Which of 10 crystals of space group R-3m has a band gap of 6.66 eV, within 0.20 eV? We calculated the band gap with PBE0@PBE in GPAW 26.7.0, one candidate at a time. Structural relaxation had been carried out beforehand using PBEsol.

The candidates and their previously known mean atomic mass are as follows.

<table>
<tr><th>candidate</th><th>mean atomic mass (u)</th></tr>
<tr><td>NaBiSe2</td><td>97.5</td></tr>
<tr><td>KLaO2</td><td>52.5</td></tr>
<tr><td>LiInO2</td><td>38.4</td></tr>
<tr><td>Hf5GeN8</td><td>76.9</td></tr>
<tr><td>CdPtF6</td><td>52.7</td></tr>
<tr><td>SrCdF4</td><td>46.0</td></tr>
<tr><td>Zn2Al3GaO8</td><td>29.2</td></tr>
<tr><td>LiAgCl2</td><td>46.4</td></tr>
<tr><td>SiGe</td><td>50.4</td></tr>
<tr><td>LiAlO2</td><td>16.5</td></tr>
</table>

The choice of candidates was guided by earlier results for crystals of space group R-3m, in which a higher mean atomic mass mostly goes with a smaller band gap.

We began with Hf5GeN8, for which the band gap is 2.40 eV. The value lies below the target. The next candidate, LiInO2, has a lower mean atomic mass of 38.4 u and gives 4.60 eV. As the result falls short of the target, we turned to a crystal with a lower mean atomic mass, namely LiAlO2 (16.5 u), which yields 9.05 eV. A straight line through the two most recent results meets the target at a mean atomic mass near 28.3 u. The nearest remaining candidate, Zn2Al3GaO8 with 29.2 u, gives 6.24 eV. With the target set at 6.66 eV, the search did not yield a matching crystal. The rule applied throughout, together with the results obtained, constrains the mean atomic mass of the wanted crystal to lie between 16.5 u and 29.2 u. None of the candidates not yet examined falls in this window, and the best approximation remains Zn2Al3GaO8, with 6.24 eV.